The question is which of 8 crystals of space group Fm-3m that contain oxygen has a maximum zone-centre phonon frequency without LO shift of 807 cm⁻¹, within 5 cm⁻¹. I calculate the maximum zone-centre phonon frequency without LO shift with MACE-MPA-0 in MACE 0.3.16, one candidate at a time.

For each candidate, the bulk modulus is known from earlier calculations:

```json
[
  {"candidate": "NaScTa2O6", "bulk modulus (GPa)": 207},
  {"candidate": "Ba2YNbO6", "bulk modulus (GPa)": 133},
  {"candidate": "Ca2TiReO6", "bulk modulus (GPa)": 189},
  {"candidate": "Sr2HfFeO6", "bulk modulus (GPa)": 108},
  {"candidate": "Sr2NbAgO6", "bulk modulus (GPa)": 126},
  {"candidate": "HfTaPb2O6", "bulk modulus (GPa)": 158},
  {"candidate": "BaTi2SnO6", "bulk modulus (GPa)": 176},
  {"candidate": "SrHf2PbO6", "bulk modulus (GPa)": 171}
]
```

Among crystals of space group Fm-3m that contain oxygen, a higher bulk modulus has mostly gone with a higher maximum zone-centre phonon frequency without LO shift in earlier results, so I chose the next candidate on that basis.

The first candidate is Ba2YNbO6, with a maximum zone-centre phonon frequency without LO shift of 771 cm⁻¹. That is too low, so the next candidate should have a higher bulk modulus. I chose HfTaPb2O6, whose bulk modulus is 158 GPa. It gives 682 cm⁻¹. The result for HfTaPb2O6 moved away from the target, against the rule of thumb, so bulk modulus is not the only factor. I continue the search. Since the result is below the target, I picked a crystal with a higher bulk modulus: NaScTa2O6, at 207 GPa. It gives 886 cm⁻¹. A linear estimate from the last two results points to a bulk modulus near 188 GPa. The closest remaining crystal is Ca2TiReO6, at 189 GPa, which gives 811 cm⁻¹. The result meets the target value 807 cm⁻¹, so this is the crystal I was looking for.